The Drude plasma energy of LaH2 (fluorite) is to be brought to 4.146 eV, within 0.020 eV, by a suitable choice of pressure. The calculations use PBEsol in the unnamed code. Only the settings 0, 2.5, 5 and 10 GPa are available for runs.

The search starts at 10 GPa, with a result of 4.320 eV. The first run used a setting at one end of the available range, and its result was too high. Only settings on one side of it remain, so the next run uses 2.5 GPa, which gives 4.036 eV. A linear estimate from the last two results places the target near 5.4 GPa, so the next run is at 5 GPa, the closest setting. It gives 4.134 eV. Since this falls within the tolerance, the search is complete after three runs.